Which of these 8 crystals that contain sodium has an entropy at 298 K of 25 J/(K·mol of atoms), within 1 J/(K·mol of atoms)? We find out by running PET-OMAD-S in UPET 0.3.1 on one candidate at a time. We already know the mean atomic mass of every candidate, so we list it here:

```
candidate         mean atomic mass (u)
NaLi3S2 (Pn-3m)                  17.99
NaMgAs (P4/nmm)                  40.74
Na3LuY2S6 (C2/m)                 51.18
Na7LiSe4 (P-43m)                 40.31
NaMg5 (P-62m)                    24.09
NaInSe2 (R-3m)                   73.94
K7NaS4 (P-43m)                   35.41
NaAg3Cl4 (Pm-3m)                 61.05
```

For crystals that contain sodium, earlier results tell us something useful: when the mean atomic mass is higher, the entropy at 298 K is mostly higher too. So we let the mean atomic mass steer the search.

We begin with NaMg5 and get 33 J/(K·mol of atoms). That is too high, so we pick a crystal with a lower mean atomic mass: NaLi3S2, at 17.99 u, which gives 25 J/(K·mol of atoms). This crystal meets 25 J/(K·mol of atoms), and we need to look no further.